TiTe2 (CdI2 type) and the strain along [1-100] under uniaxial stress needed for a target density

To find where the density of TiTe2 (CdI2 type) comes to 6.56 g/cm³, within 0.01 g/cm³, we vary the strain along [1-100] under uniaxial stress and calculate each setting with LDA in CP2K 2026.2. Each candidate setting must come from this list: -1.2, 0, +1.2 and +2.4 %.

The first run, at 0 %, gives 6.61 g/cm³.

The value so far is too high. Since stretching a crystal usually lowers its density, the next run moves to +1.2 %, which gives 6.57 g/cm³.

The value falls inside the tolerance around the target, which ends the search after two runs.